Selecting point defects in crystals that contain aluminium by their maximum gap near the Fermi level: a worked example

Among 14 point defects in crystals that contain aluminium, we look for a maximum gap near the Fermi level of 1.120 eV with a tolerance of 0.100 eV. The maximum gap near the Fermi level of each candidate is calculated with LDA in Quantum ESPRESSO 7.5, one at a time.

The following table gives the distance to the site's neighbours of the candidates, taken from earlier calculations.

| candidate | crystal structure | defect | mean distance to neighbours (Å) |
|---|---|---|---|
| AlInO3 | R3c | Ge-doped, cell of 40 atoms | 2.067 |
| Al3Ga3As5P | P3m1 | Te-doped, cell of 48 atoms | 2.647 |
| NbAlO4 | Cmmm | N-doped, cell of 24 atoms | 1.963 |
| Sc2AlInO6 | R3 | Ti-doped, cell of 40 atoms | 1.996 |
| AlB5N6 | Cm | P-doped, cell of 48 atoms | 1.832 |
| Al5GaN6 | P31m | 6.67% Zn | 1.976 |
| Sc2Al2InN5 | R3m | Zn-doped, cell of 40 atoms | 2.165 |
| LaAlO3 | R-3c | 8.33% N | 1.919 |
| GaAlN2 | P3m1 | Ge-doped, cell of 36 atoms | 1.899 |
| Al2O3 | C2/m | Ga-doped, cell of 30 atoms | 1.822 |
| Al4Ga2As5P | P3m1 | Si-doped, cell of 36 atoms | 2.395 |
| Al5Ga3N8 | Cm | 12.5% C | 1.969 |
| AlCuSe2 | I-42d | Si-doped, cell of 32 atoms | 2.438 |
| ScAlN2 | R-3m | Zr-doped, +2% biaxial strain in the (0001) plane, cell of 32 atoms | 2.195 |

Earlier results for point defects in crystals that contain aluminium show that those with a larger distance to the site's neighbours mostly have a smaller maximum gap near the Fermi level. This rule guides the choice of the next candidate.

Starting with P-doped AlB5N6, we obtain 3.900 eV. The result is above the target. The next choice is a crystal with a larger distance to the site's neighbours: Si-doped Al4Ga2As5P, at 2.395 Å. It gives 0.655 eV. The value is short of the target, so a crystal with a smaller distance to the site's neighbours comes next. For Zr-doped ScAlN2, with 2.195 Å, the result is 0.235 eV. Zr-doped ScAlN2 gives a result further from the target, although the rule of thumb suggested otherwise. Other factors besides the distance to the site's neighbours play a role. The search continues. To raise the result, we choose a smaller distance to the site's neighbours. The candidate Ge-doped AlInO3 (2.067 Å) gives 2.307 eV. Linear estimate from the last two results: distance to the site's neighbours about 2.140 Å. The nearest remaining candidate, Zn-doped Sc2Al2InN5 at 2.165 Å, gives 1.141 eV. The value is within the tolerance. This crystal is therefore the one sought, and the search ends after five runs.